The aim is to find, among 12 crystals that contain nickel, one with a density of 10.332 g/cm³, within 0.300 g/cm³. Candidates are calculated one by one with PBEsol in VASP. For every candidate the mean atomic mass is known in advance:

| candidate | structure | mean atomic mass (u) |
|---|---|---|
| Mn3Ni2PtSb3 | P3m1 | 93.6 |
| FeCoNiW | Cmme | 89.3 |
| Fe4Ni4Ir | I4/mmm | 72.3 |
| Co2Ni2RuSi10 | I4mm | 41.1 |
| HfNiSi | half-Heusler | 88.4 |
| NiPtMo2 | Pmmm | 111.4 |
| In2NiF4 | I4/mmm | 52.0 |
| FeNiB2 | P2_1/m | 34.0 |
| NiCu | C2/m | 61.1 |
| In2Ni2Au | P3m1 | 108.8 |
| AlCoNi2 | R-3m | 50.8 |
| CoNi2Ru | R-3m | 69.3 |

Earlier results for crystals that contain nickel show that those with a higher mean atomic mass mostly have a higher density. This guides the choice of candidate.

Starting with NiCu gives 9.400 g/cm³. That is too low, so the next candidate has a higher mean atomic mass: CoNi2Ru, at 69.3 u. It gives 10.172 g/cm³. This is the crystal that was looked for, so the search ends.